This record follows a search through 11 crystals that contain silicon for a density of 4.331 g/cm³, within 0.200 g/cm³. Each candidate is calculated in turn with RPBE, using GPAW. The following table lists the known mean atomic mass of each candidate.

| candidate | structure | mean atomic mass (u) |
|---|---|---|
| LaMn2Si2 | I4/mmm | 61.0 |
| Fe3Si | Fm-3m | 48.9 |
| Si5Ge | P3m1 | 35.5 |
| SiC | wurtzite | 20.0 |
| SiSn | P-3m1 | 73.4 |
| Si5GeC6 | P31m | 23.8 |
| YSi | Cmcm | 58.5 |
| SnSiO4 | F-43m | 35.1 |
| SiPb3 | P3m1 | 162.4 |
| NiPtSi2 | P4mm | 77.5 |
| SiGe | P-3m1 | 50.4 |

We rely on a trend seen in earlier results for crystals that contain silicon. Those with a higher mean atomic mass mostly have a higher density.

Starting with NiPtSi2, we obtain 9.438 g/cm³.

Since the result exceeds the target, the next choice is SiC, whose mean atomic mass of 20.0 u is lower. It yields 3.103 g/cm³.

From a linear estimate based on the last two results, the target should lie at a mean atomic mass of roughly 31.1 u. We take SnSiO4, whose mean atomic mass of 35.1 u is nearest, and get 2.507 g/cm³.

The result for SnSiO4 moved away from the target, against the rule of thumb, so the mean atomic mass is not all that counts. The search continues. Since the value falls short of the target, SiSn was taken next because of its higher mean atomic mass of 73.4 u. The result is 4.272 g/cm³.

That matches the target of 4.331 g/cm³, so this crystal is the one sought.